For Ge2TeS (Cm), the pressure that gives a minimum direct gap of 0.55 eV, within 0.03 eV, is sought with r2SCAN calculations in GPAW. The search is limited to runs at 0, 2, 4, 6 and 8 GPa.

The search starts at 0 GPa and gets 0.76 eV. The first run used the extreme setting and gave a value that is too high, so only settings on one side remain. The next is 4 GPa, which gives 0.45 eV. A straight line through the last two runs reaches the target at about 2.7 GPa. The nearest available setting, 2 GPa, gives 0.57 eV. The result lies within tolerance, and the search is complete after three runs.

Run log, in the order the calculations were made:

```
pressure (GPa)  minimum direct gap (eV)
0                                  0.76
4                                  0.45
2                                  0.57
```